The question addressed was which of 13 crystals of space group Cmc2_1 would have a band gap of 4.7 eV with a tolerance of 0.2 eV. Calculations with r2SCAN in VASP 6.6.1 were performed on one candidate at a time.

Earlier calculations had already provided the formation energy for each candidate, as shown below.

<table>
<tr><th>candidate</th><th>formation energy (eV/atom)</th></tr>
<tr><td>Cd2HgTe3</td><td>-0.43</td></tr>
<tr><td>ScTaO4</td><td>-3.36</td></tr>
<tr><td>TaInO4</td><td>-2.51</td></tr>
<tr><td>Ga4CO4</td><td>-1.54</td></tr>
<tr><td>LiSi2N3</td><td>-1.37</td></tr>
<tr><td>Zn2CdO3</td><td>-1.50</td></tr>
<tr><td>Ag2GeS3</td><td>-0.30</td></tr>
<tr><td>Mg3Hf2O7</td><td>-3.38</td></tr>
<tr><td>Zn3TeS2</td><td>-0.81</td></tr>
<tr><td>Na2Se3</td><td>-0.78</td></tr>
<tr><td>TiSiO4</td><td>-3.13</td></tr>
<tr><td>B3AsP2</td><td>-0.34</td></tr>
<tr><td>Na2SiO3</td><td>-2.60</td></tr>
</table>

For crystals of space group Cmc2_1, previous results indicated that the formation energy and the band gap mostly moved in opposite directions, those with a higher formation energy having a smaller band gap. This informed the selection.

For Zn2CdO3, the first candidate, the calculated band gap was 0.7 eV. To raise the result, a candidate with a lower formation energy was selected, namely Mg3Hf2O7 (-3.38 eV/atom). It gave 5.3 eV. A straight line through the last two results put the target at a formation energy of about -3.13 eV/atom. Of the candidates left, TiSiO4 came nearest, at -3.13 eV/atom, and it gave 4.6 eV. With this result the search was complete, as the crystal met the target.